There are 13 crystals that contain zirconium to choose from. We want one with a transverse speed of sound of 4.9 km/s, give or take 0.1 km/s. Each candidate is calculated in turn with PET-MAD-S 1.6 in UPET.

Earlier calculations give the volume per atom of each candidate. The table lists them.

| candidate | volume per atom (Å³) |
|---|---|
| Zr2Mo2SiC3 (P6_3mc) | 12.944 |
| ZrIn3 (Cu3Au type) | 22.390 |
| Zr3HfSi4C8 (Cm) | 12.755 |
| ZrAg5 (P4/mmm) | 18.337 |
| ZrHfTi2Si2Ge2 (Pm) | 16.673 |
| ZrTiPt2Si4 (Pm) | 15.111 |
| ZrMoSiC (R3m) | 14.454 |
| Zr2Hf3N5 (R-3m) | 11.847 |
| Zr5HfCN5 (Cm) | 12.229 |
| Zr4HfN5 (R-3m) | 12.066 |
| ZrAl (P4/mmm) | 19.213 |
| ZrAlN2 (R-3m) | 10.268 |
| ZrZnCu2Se3S (P1) | 22.164 |

Earlier results for crystals that contain zirconium show a pattern. Those with a larger volume per atom mostly have a lower transverse speed of sound. This guides the choice of the next candidate.

1. The first candidate is ZrIn3. Its transverse speed of sound comes out at 1.2 km/s.
2. Too low. ZrAlN2 has a smaller volume per atom, namely 10.268 Å³, so it comes next. It gives 5.0 km/s.

That is close enough to 4.9 km/s. The search among the crystals ends here.